The aim is the share of Cs replaced by K at which CsF (rock salt) has a mean nearest-neighbour distance of 2.973 Å, to within 0.010 Å. Calculations use r2SCAN in the unnamed code. Only the settings 0, 25, 50, 75 and 100 % are available for calculation, and no values in between can be run.

First, 75 %: the run gives 2.780 Å. The value is too low. One run gives no direction, so the next run is at 25 %, giving 2.946 Å. The last step went the right way but not far enough, so 0 % comes next. It gives 3.006 Å. Between the adjacent settings 0 % and 25 % the result crosses 2.973 Å, but neither lands within the tolerance, so no available setting fits. The nearest result is 2.946 Å, from 25 %. A straight line through both results meets the target at roughly 14 %.